This entry follows a search among 11 crystals of three elements for a density of 9.302 g/cm³, to within 0.200 g/cm³. Each candidate was calculated in turn with PBEsol in VASP 6.6.1.

The mean atomic mass of every candidate is already known and is listed below.

| candidate | structure | mean atomic mass (u) |
|---|---|---|
| Zr4HfN5 | I4/m | 61.34 |
| Mg4CdTe5 | R3m | 84.76 |
| BaCa2As2 | Cmc2_1 | 73.47 |
| GaAlN2 | Ima2 | 31.18 |
| Cd4Te3S | Pmm2 | 108.06 |
| VNiSi | half-Heusler | 45.91 |
| LiBeAs | P4/nmm | 30.29 |
| KZnF3 | cubic perovskite | 32.29 |
| CdNi3O4 | C2/m | 44.06 |
| In2WB2 | Imm2 | 87.02 |
| GaW4Se8 | F-43m | 110.53 |

Among crystals of three elements, a higher mean atomic mass has mostly gone with a higher density in earlier results, and the search uses this.

First in line is CdNi3O4. Its density is 7.431 g/cm³.

Since the value is too low, the next candidate should have a higher mean atomic mass. That is BaCa2As2, at 73.47 u, and it yields 4.025 g/cm³.

With BaCa2As2 the value went the wrong way, contrary to the rule of thumb. Clearly the mean atomic mass does not decide everything, and the search goes on. Since the value is too low, the next candidate should have a higher mean atomic mass. That is GaW4Se8, at 110.53 u, and it yields 9.198 g/cm³.

So this is the crystal we were after, and no further candidates need checking.